To determine the biaxial strain in the (0001) plane that gives K5AuAsP (P6_3mc) a minimum direct gap of 0.73 eV (within 0.01 eV), I performed calculations with PBEsol+D3(BJ) in SIESTA. The available data are limited to the settings -1.2, 0, +1.2 and +2.4 %.

A first calculation at 0 % yields 0.80 eV. As the value is too high and its dependence on the setting is not yet known, I made a second run at -1.2 %. It gives 0.83 eV. On a linear estimate from the last two runs, the target lies at about +2.8 %. The next run was therefore at +2.4 %, which is as close as the settings allow, and it gives 0.73 eV. That is close enough to 0.73 eV, and the search is complete.